### Screening crystals that contain oxygen for a prescribed mean nearest-neighbour distance

The aim is to find, among 12 crystals that contain oxygen, a crystal whose mean nearest-neighbour distance equals 2.0497 Å to within 0.0300 Å. Candidates are evaluated successively by PET-OMat-S calculations with UPET 0.3.1. The table below lists the previously known mean atomic mass of each candidate.

| candidate | structure | mean atomic mass (u) |
|---|---|---|
| Ti2AlGaO6 | R3 | 28.8 |
| ZrHfTi2O8 | I-4m2 | 41.1 |
| HfTiV2O8 | Pm | 38.0 |
| NaHf2BiO6 | I-42m | 68.5 |
| Ba3CdP2O | P4/mmm | 86.0 |
| MgSiO3 | P2_1/c | 20.1 |
| ScInCu2O4 | P-3m1 | 43.9 |
| NbW2O8 | Amm2 | 53.5 |
| YCd4PO4 | P4/mmm | 63.4 |
| Li2O3 | Pn-3m | 12.4 |
| DyH3O3 | P6_3/m | 30.5 |
| TaVO4 | I4_1md | 49.3 |

For crystals that contain oxygen, prior data suggest that the mean atomic mass and the mean nearest-neighbour distance rise together: a higher mean atomic mass mostly coincides with a larger mean nearest-neighbour distance. This relation is used to guide the search. We begin with ScInCu2O4, for which the mean nearest-neighbour distance comes out as 1.9238 Å. With the result too low, NbW2O8 is selected for its higher mean atomic mass (53.5 u). Its calculated value is 1.9563 Å. Drawing a straight line through the last two points, the target corresponds to a mean atomic mass near 81.1 u. Of those left, Ba3CdP2O is closest at 86.0 u, and its result is 2.5875 Å. A linear estimate places the target at a mean atomic mass of about 58.3 u. Among the candidates still available, YCd4PO4 (63.4 u) lies nearest and returns 2.3469 Å. The search thus closes without a result. Within the framework of the guiding rule, the results indicate that the wanted crystal should have a mean atomic mass from 53.5 u to 63.4 u, a range that contains none of the untried candidates. The closest result, obtained for NbW2O8, was 1.9563 Å.